## Finding the strain along [001] under uniaxial stress that gives ZrTiN2 (C2/m) its target mean nearest-neighbour distance

This part of the work searches over strain along [001] under uniaxial stress for ZrTiN2 (C2/m) until its mean nearest-neighbour distance matches 2.1498 Å to within 0.0003 Å, using PBEsol calculations in VASP. Only -4.5, -3, -1.5 and 0 % are open to us as settings for the runs.

The first run, at -4.5 %, gives 2.1398 Å. Our current value is too low, and stretching a crystal usually moves its atoms apart. That tells us which side to search, so the next setting was -1.5 %, giving 2.1499 Å. That result falls inside the tolerance, which completes the search. An interpolation between the runs puts the setting for exactly 2.1498 Å at about -1.53 %.